The task is to find, among 13 crystals of space group P6_3/mmc, one with an electronic permittivity of 4.72 to within 0.20. Candidates are calculated one by one with r2SCAN in the unnamed code. For each candidate, the minimum direct gap has already been calculated. The values are as follows.

<table>
<tr><th>candidate</th><th>minimum direct gap (eV)</th></tr>
<tr><td>CsCdBr3</td><td>3.59</td></tr>
<tr><td>YAlO3</td><td>4.70</td></tr>
<tr><td>YAgO2</td><td>3.22</td></tr>
<tr><td>MgO</td><td>4.09</td></tr>
<tr><td>AlN</td><td>4.03</td></tr>
<tr><td>MgS2</td><td>1.39</td></tr>
<tr><td>LaAgO2</td><td>3.38</td></tr>
<tr><td>Zn2AlInO5</td><td>2.15</td></tr>
<tr><td>YAuO2</td><td>3.07</td></tr>
<tr><td>AlAuS2</td><td>2.22</td></tr>
<tr><td>Ba3BPO3</td><td>2.02</td></tr>
<tr><td>ScTlS2</td><td>1.98</td></tr>
<tr><td>LiScO2</td><td>4.34</td></tr>
</table>

Within crystals of space group P6_3/mmc, earlier work shows that a lower electronic permittivity is mostly found together with a larger minimum direct gap, and candidates are chosen accordingly.

The first calculation, for MgO, yields 2.82. The result falls short of the target. The next candidate is therefore YAuO2, whose minimum direct gap is smaller at 3.07 eV, and it yields 5.12. The straight line through the two most recent results meets the target at a minimum direct gap of about 3.25 eV. Nearest of the rest is YAgO2, at 3.22 eV, with a result of 4.60. The result falls within the tolerance of the target, so this is the crystal being sought.